Using r2SCAN in GPAW 26.7.0, we calculate the band gap of 12 crystals that contain zinc one after the other until one of them comes within 0.090 eV of 1.389 eV.

We start from results that are already available. Earlier calculations give the following values of mean nearest-neighbour distance for the candidates.

| candidate | mean nearest-neighbour distance (Å) |
|---|---|
| CaZn2P2 (P-3m1) | 2.52 |
| ZnAg (CsCl type) | 2.72 |
| Zn3Cd3Te5S (P3m1) | 2.64 |
| ZnGeO3 (R3c) | 1.90 |
| ZnCdSnPbAs4 (I-4) | 2.55 |
| SrCa3Zn2P4 (Amm2) | 2.48 |
| ZnPbTeSe (P3m1) | 2.68 |
| Hf2ZnSi (P4/mmm) | 2.84 |
| Zn2GeSnP4 (I-4) | 2.37 |
| Zn2Al3InO8 (R-3m) | 1.95 |
| Zn3Pb3Te5S (P3m1) | 2.74 |
| ZnCd2SeS2 (I-4m2) | 2.47 |

In crystals that contain zinc, as earlier results show, the band gap mostly decreases as the mean nearest-neighbour distance becomes larger. This served as our guide in the search. For Hf2ZnSi, the first candidate, the calculated band gap is 0.000 eV. The result is below the target. We therefore pick ZnCd2SeS2, whose mean nearest-neighbour distance is smaller at 2.47 Å, and obtain 1.472 eV. This crystal therefore meets the requirement, which completes the search after two runs.